We determine, through calculations with PBE+D3(BJ) in VASP, the strain along [1-100] under uniaxial stress at which the mean nearest-neighbour distance of HfTeSe (P3m1) equals 2.7332 Å within 0.0004 Å. Only the settings -3, -1.5, 0, +1.5 and +3 % were available for the calculations, and any answer must be drawn from them.

The first run, at 0 %, gives 2.7325 Å.

The value so far was too low. Because stretching a crystal usually moves its atoms apart, the next run used +3 %, which gave 2.7346 Å.

A straight line through the last two runs reaches the target at about +1.0 %. The nearest available setting is +1.5 %, which gives 2.7334 Å.

The result falls within the tolerance, which ends the search after three runs.